Choosing among crystals that contain gallium by bulk modulus

The task is to find, among 14 crystals that contain gallium, one with a bulk modulus of 56.0 GPa within 4.0 GPa. Candidates are calculated one after another using MACE-MPA-0 in MACE. Earlier calculations give the mean nearest-neighbour distance of each candidate, as listed in the table below.

```
candidate,structure,mean nearest-neighbour distance (Å)
NaGa2AgTe4,I-4,2.736
CsGaRe2O6,P4/mmm,2.019
Rb6AlGaO6,Cm,2.249
Ga2In6SbAsP6,Cm,2.521
GaTlAsP,Ima2,2.489
GaCu2BiO4,P-3m1,1.940
Al2Ga2Sb3P,R3m,2.567
GaBSbP,P3m1,2.181
LuGa3O6,Cm,1.906
AlGaInSb2As,Cm,2.604
AlGa2In3Cu6O12,P-31m,1.923
LaSc2GaO6,R3,2.065
Al4Ga3As7,R3m,2.477
La3GaN4,Pm-3m,2.579
```

In earlier results for crystals that contain gallium, crystals with a larger mean nearest-neighbour distance have usually had a lower bulk modulus. The search makes use of this trend.

1. The first candidate is AlGaInSb2As, whose bulk modulus comes out at 50.0 GPa.
2. To bring the value up, we pick a crystal with a smaller mean nearest-neighbour distance: Al2Ga2Sb3P, at 2.567 Å. This gives 54.5 GPa.

That is within the tolerance, so the search ends here after two runs.